Which of these 14 films that contain selenium has an ionisation energy of 4.8 eV, give or take 0.1 eV? One candidate at a time, PBEsol calculations in VASP answer that. The table below lists the band gap of each candidate, as known from earlier calculations.

```
candidate          crystal structure                     film  band gap (eV)
Ge2SnSe3(11-20)                 P3m1                    8.0 Å            0.7
Ga2Se3(010)                       Cc                    5.8 Å            1.4
Zn5TeSeS3(100)                  Imm2                    3.9 Å            1.8
SnSeS(110)                    I4_1md                    5.3 Å            0.8
Zn3Te2Se(11-20)                 P3m1                    8.4 Å            1.7
Cd2SeS(11-20)                    R3m                    4.2 Å            2.0
Zn3W3Se4O8(001)                    –   7 Å, Se at the surface            0.3
Pb2TeSe(110)                  Pmc2_1                   15.9 Å            0.3
Ge4SnTe4Se(11-20)                R3m                    4.2 Å            0.5
Cd3TeSe2(10-10)                    –  11 Å, Te at the surface            0.7
Cd3Se2S(010)                  Cmc2_1                    3.7 Å            1.8
HgPb3Te3Se(010)                 Amm2                   18.2 Å            0.5
TeSe5(100)                        C2                    5.3 Å            0.4
MgScSe2I(100)                  I-4m2                    4.3 Å            1.7
```

Among films that contain selenium, a larger band gap mostly goes with a higher ionisation energy, at least in earlier results. That is a useful guide here.

I began with Pb2TeSe(110) and got an ionisation energy of 4.5 eV.

The value falls short, so the choice falls on Ge2SnSe3(11-20), which has a larger band gap of 0.7 eV. It gives 4.8 eV.

With that, the search is over, since this crystal meets the target within tolerance.